The goal is to find which of 11 crystals that contain nitrogen has a mean nearest-neighbour distance of 2.347 Å, within 0.020 Å. The mean nearest-neighbour distance is calculated with PET-MAD-S 1.6 in UPET, one candidate at a time. For all candidates, the mean atomic mass is already available. The following table lists it.

\begin{tabular}{lr}
\hline
candidate & mean atomic mass (u) \\
\hline
TaWMoN3 (Amm2) & 84 \\
YAl4InN6 (P3m1) & 33 \\
SiSn5N8 (Pm) & 52 \\
Hf2SN2 (P6\_3/mmc) & 83 \\
GaIn3N4 (Cm) & 59 \\
Nb4As3N (C2) & 76 \\
Zr3TiN2 (Amm2) & 58 \\
Zr3In2Pb3N2 (P-4m2) & 115 \\
Nb2Al2CN3 (Cmmm) & 37 \\
Ga2PN (Cm) & 46 \\
Hf2TiC2N (P3m1) & 74 \\
\hline
\end{tabular}

The choice of candidate follows earlier results. For crystals that contain nitrogen, the mean atomic mass and the mean nearest-neighbour distance mostly rise together.

The first crystal to be calculated is SiSn5N8. It gives 1.950 Å. The last result is below the target. So I looked for a higher mean atomic mass. Zr3In2Pb3N2 has a mean atomic mass of 115 u and gives 2.496 Å. The value lies above the target. A crystal with a lower mean atomic mass is therefore next. This is TaWMoN3, at 84 u. The result is 2.177 Å. After three runs, no matching crystal was found. The search rule and the earlier results set the expected mean atomic mass between 84 u and 115 u. However, no untried candidate has a mean atomic mass in this interval. The nearest result belongs to Zr3In2Pb3N2, with a value of 2.496 Å.